For NbW (Cmmm), we look for the pressure at which the Fermi velocity comes to 7.71 ×10⁵ m/s within 0.04 ×10⁵ m/s. All runs use PBE and are done in VASP. Runs can be done at 0, 3, 6, 9 and 12 GPa, but not at any setting in between or beyond.

Our starting point is 0 GPa, which gives 7.00 ×10⁵ m/s. Starting at one end of the range gave a value below what we want. From here the search can only go one way, so we try 6 GPa. The result is 7.37 ×10⁵ m/s. Drawing a straight line through the last two points puts the target near 11.5 GPa, so we run at 12 GPa, the closest setting available, and get 7.72 ×10⁵ m/s. That meets the target of 7.71 ×10⁵ m/s. The search is complete after three runs.